# A wanted band gap within a set of crystals of space group Pm that contain nitrogen

The task is to find, among 10 crystals of space group Pm that contain nitrogen, one whose band gap is 3.22 eV to within 0.10 eV. Each candidate is calculated in turn with G0W0@PBE in VASP. The structures used here had already been relaxed with another method, r2SCAN. We do know one thing in advance: the mean atomic mass of each candidate, listed below.

| candidate | mean atomic mass (u) |
|---|---|
| ZnAl2SnN4 | 37 |
| YScAlGaN4 | 36 |
| Al2GaInN4 | 37 |
| Sc2ZnSnN4 | 41 |
| ScAlGa2N4 | 33 |
| ScAl2GaN4 | 28 |
| AlGaIn2N4 | 48 |
| YGaIn2N4 | 56 |
| YAl2GaN4 | 34 |
| ZnGa2SnN4 | 47 |

We can use what is known about crystals of space group Pm that contain nitrogen. In earlier results, those with a higher mean atomic mass mostly had a smaller band gap, and we choose the next candidate accordingly. The search starts at ScAl2GaN4, and the band gap we obtain is 4.41 eV. Too high. We therefore choose YScAlGaN4, with a higher mean atomic mass of 36 u, and obtain 2.75 eV. Fitting a straight line through the last two points, we aim for a mean atomic mass of about 34 u. That leads us to YAl2GaN4 (34 u), which gives 3.20 eV. So this crystal fits the target within the tolerance, and we stop here.